In this example we have 13 crystals that contain aluminium and want to find one whose formation energy is −1.1662 eV/atom, within 0.0300 eV/atom. The formation energy is calculated for one candidate at a time, using LDA in GPAW 26.7.0. The table below lists the volume per atom of all candidates, taken from calculations done earlier.

| candidate | structure | volume per atom (Å³) |
|---|---|---|
| AlGa3Te2Se2 | P3m1 | 26.2 |
| AlGa2InSb4 | Cm | 29.1 |
| CsYAl8 | C2/m | 21.3 |
| InAlSb2 | R3m | 30.6 |
| NbAlNi2 | Heusler | 12.6 |
| AlIn2As2P | Cm | 24.6 |
| Ti2MnAl2FePt2 | P-4m2 | 13.1 |
| GaAl3As4 | P-43m | 22.4 |
| Al3BP4 | Cc | 17.6 |
| Al2InBi2As | Cm | 29.4 |
| Al3GaB2N6 | P3m1 | 9.1 |
| Al7Ru | Cmmm | 14.7 |
| Al3NiIrRu | P4mm | 12.5 |

For crystals that contain aluminium, earlier results suggest that a larger volume per atom usually goes together with a higher formation energy. This gives us a useful hint about which candidate to try next. We begin with AlGa3Te2Se2, whose formation energy comes out as −0.4372 eV/atom. This is too high, so we next try a crystal with a smaller volume per atom: Al3NiIrRu, whose volume per atom is 12.5 Å³. It gives −0.7809 eV/atom. The result is too high. Following our rule, we turn to Al3GaB2N6, which has a smaller volume per atom of 9.1 Å³, and obtain −1.1454 eV/atom. Since this result falls within the tolerance, we have found the crystal that matches −1.1662 eV/atom, after three runs.